We search 15 crystals that contain lanthanum for an elastic constant C13 of 24.30 GPa, within 4.00 GPa, calculating one candidate at a time with MACE-MPA-0 in MACE. Earlier calculations provide the formation energy for each of the candidates, which we collect in the table below.

```
candidate           formation energy (eV/atom)
LaTiAl2O6 (P-3m1)                       -3.021
LiLa2ZnTl2 (P-6m2)                      -0.352
LaTlS2 (R-3m)                           -1.538
RbLaAu4O8 (I-4)                         -1.084
La5ScO9 (R3)                            -3.580
LaLuAl2O6 (P4/mmm)                      -3.373
La2GaInO6 (R3)                          -2.624
KLaTiRuO6 (P4/mmm)                      -2.516
La2NiS4 (I4/mmm)                        -1.545
La2LuAlO6 (R3)                          -3.416
LaAlAsP (P3m1)                          -0.561
La4Zr2HfO12 (R-3)                       -3.620
La2ZnGaNi8 (P-6m2)                      -0.377
LaTaSiGeO8 (I-4m2)                      -2.733
LaMg2SbO6 (R-3)                         -2.570
```

To decide which candidate to try, we rely on earlier results for crystals that contain lanthanum, in which those with a higher formation energy mostly have a lower elastic constant C13.

For the first candidate, LaAlAsP, the calculation gives 41.67 GPa.

That is too high, so the next candidate should have a higher formation energy: LiLa2ZnTl2, with -0.352 eV/atom, which gives 23.35 GPa.

The search is thus finished after two runs, since this crystal is the one we set out to find.